The task in this entry is to find, among 10 single layers, one whose minimum direct gap is 1.503 eV within 0.040 eV. Each candidate is calculated separately with rev-vdW-DF2 in CP2K.

The following table collects the mean nearest-neighbour distances of the candidates, taken from earlier calculations.

| candidate | mean nearest-neighbour distance (Å) |
|---|---|
| HfSeS | 2.588 |
| NbSbC2 | 2.113 |
| WO2 | 2.041 |
| WMoTe3Se | 2.653 |
| In2TeSe | 2.780 |
| TiS3 | 2.263 |
| SnBiSbTe4 | 3.128 |
| TaSbC2 | 2.104 |
| VSbC2 | 2.016 |
| GeBi2Te3Se | 3.010 |

Among single layers, a larger mean nearest-neighbour distance has mostly gone with a smaller minimum direct gap in earlier results. I let this guide which candidate to try.

1. I start with WO2 and obtain 2.008 eV.
2. Since the result lies above the target, I choose a candidate with a larger mean nearest-neighbour distance. It is HfSeS (2.588 Å), and the result is 1.653 eV.
3. The linear estimate through the last two points is a mean nearest-neighbour distance of 2.819 Å. The nearest candidate still open is In2TeSe, with 2.780 Å. The result is 1.042 eV.
4. A linear estimate from the last two results places the target near a mean nearest-neighbour distance of 2.635 Å. The closest remaining candidate is WMoTe3Se (2.653 Å). It gives 1.146 eV.

The search ends without a match. From the results so far and the rule that guided the search, the wanted crystal should have a mean nearest-neighbour distance between 2.588 Å and 2.653 Å, but none of the untried candidates falls in that range. The closest result was that of HfSeS, at 1.653 eV.